## Finding the share of Pb replaced by Cd at which PbF2 (fluorite) reaches a set lattice parameter a

Using PBE in Quantum ESPRESSO 7.5, runs at several settings of share of Pb replaced by Cd are made until the lattice parameter a of PbF2 (fluorite) lies within 0.030 Å of 5.591 Å. Runs can be done only at 0, 25, 50, 75 and 100 %.

The first run, at 50 %, gives 5.735 Å. Too high so far. A second run at 100 %, needed to see the direction, gives 5.489 Å.

Drawing a straight line through the last two results puts the target at about 79 %, so 75 % is run next and gives 5.612 Å. This is within the tolerance, so the search ends here.